**Finding a crystal with a target minimum direct gap among crystals that contain silicon**

Goal: find, among 12 crystals that contain silicon, one with a minimum direct gap of 1.7 eV (±0.2 eV). Each candidate is calculated in turn with PBE+D3(BJ) in CP2K. Relaxation was done separately, with PBE.

Each candidate's mean atomic mass is known in advance:

```
candidate    structure  mean atomic mass (u)
Si3Ge3N8          Imm2                 29.59
Cs3La3Si2I4         Cc                114.94
Si3N4           P6_3/m                 20.04
Si3N4             P31c                 20.04
CaMgSi2O6         C2/c                 21.65
SiGe2Pb3C6        P31m                 72.25
MgSiN2          Pna2_1                 20.10
SiGe3O8           P2/m                 31.16
SiC               P3m1                 20.05
MgSiN2           I-42d                 20.10
SiGeO4            P2/c                 27.45
SiGe2SnO8         Pmmm                 35.00
```

Going by past results for crystals that contain silicon, those with a higher mean atomic mass mostly show a smaller minimum direct gap, and the candidate is chosen accordingly.

First up: Si3N4 (P31c), giving 4.8 eV. Above the target. A higher mean atomic mass is tried with SiGe2Pb3C6 (72.25 u), which gives 0.9 eV. Fell short. Next, SiGe2SnO8, whose mean atomic mass is lower at 35.00 u, gives 1.3 eV. Too low. A lower mean atomic mass should help, so the next candidate is SiGeO4, with a mean atomic mass of 27.45 u. It gives 2.7 eV. Linear estimate: the target sits at a mean atomic mass near 32.84 u. Of the remaining candidates, SiGe3O8 (31.16 u) is closest, giving 1.8 eV. That is the one, so no further candidates need to be checked.